**Transverse strain of AlGa4InN6 (Cmmm) and the strain along [001] under uniaxial stress required for a given value**

Which strain along [001] under uniaxial stress gives AlGa4InN6 (Cmmm) a transverse strain of -0.383 %, to a tolerance of 0.050 %? Runs with HSE06 in the unnamed plane-wave code settle the question. Calculations are available at the following settings only: -1.6, -0.8, +0.8 and +1.6 %.

The initial run is made at -0.8 % and gives 0.262 %.

The last value was too high, and a crystal that is stretched in one direction usually shrinks across it. Accordingly, +1.6 % is tried next and yields -0.486 %.

The target falls between the results at -0.8 % and +1.6 %. The setting +0.8 % lies between them, and there the result is -0.249 %.

No available setting meets the target. Settings +0.8 % and +1.6 % are adjacent and bracket -0.383 %, yet both miss it by more than the tolerance. The nearer result, -0.486 %, comes from +1.6 %, and a straight line between the two results crosses the target at roughly +1.25 %.